At what biaxial strain in the (001) plane does CdGeP2 (I-42d) have a minimum direct gap of 0.914 eV, within 0.008 eV? revTPSS runs in VASP are used to find out. Before these calculations, all structures had been relaxed with HSE06. At -1, -0.5, 0, +0.5 and +1 % a run is possible, and at no other setting.

Starting at +0.5 % yields 0.952 eV. That is too high. One run cannot show which way to go, so a second one follows at +1 %. It gives 0.912 eV. Here the search ends, since the result is within the tolerance.